**Picking one of the crystals that contain gallium by its transverse speed of sound**

Among 14 crystals that contain gallium, we are looking for one whose transverse speed of sound is 2.8 km/s, to within 0.1 km/s. Each candidate is calculated in turn with PBE in the unnamed plane-wave code.

Here is the mean atomic mass of each candidate, known before the search begins.

| candidate | structure | mean atomic mass (u) |
|---|---|---|
| Al2Ga3InN6 | C2/m | 38 |
| Ga2SbP | Pmc2_1 | 73 |
| RbGaF4 | I-4m2 | 39 |
| GaAlSb2 | P-4m2 | 85 |
| Ga3In2P5 | C2 | 59 |
| Sc3GaN4 | R-3m | 33 |
| GaInAs2 | Amm2 | 84 |
| Be2Al3GaO8 | Pm | 21 |
| Al3GaS6 | R3 | 34 |
| AlGa5N6 | Cm | 38 |
| GaIn3As2P2 | Fmm2 | 78 |
| AlGaCu2O4 | P-3m1 | 36 |
| GaInSb2 | R3m | 107 |
| GaIn3N4 | P-43m | 59 |

We can use what earlier results tell us about crystals that contain gallium. In these, the ones with a higher mean atomic mass mostly have a lower transverse speed of sound, and this steers the search.

The first candidate is AlGaCu2O4, and its transverse speed of sound comes out at 3.5 km/s.

Too high. The next candidate should have a higher mean atomic mass, so we pick Ga3In2P5, with 59 u, and get 3.1 km/s.

Joining the last two results with a straight line points to a mean atomic mass of about 76 u. Among the remaining crystals, GaIn3As2P2 is closest with 78 u. It yields 2.5 km/s.

A straight line through the last two results puts the target at a mean atomic mass of about 68 u. Of the candidates left, Ga2SbP comes nearest (73 u), and it gives 2.8 km/s.

This is the crystal we were looking for.